We searched for the shear strain between [11-20] and [1-100] that brought the minimum direct gap of CdTe (wurtzite) to 0.59 eV, within 0.01 eV, using PBEsol calculations performed with VASP. The grid of settings comprised 0, +1.5, +3 and +4.5 % only.

The search began at 0 %, where the value was 0.68 eV.

Since the result from the extreme setting used first was too high, all remaining candidates lay on one side of it. The run with +1.5 % followed and yielded 0.65 eV.

A straight line through the last two runs reached the target at about +4.5 %. The nearest available setting was +4.5 %, which gave 0.59 eV.

With this result inside the tolerance, the search ended.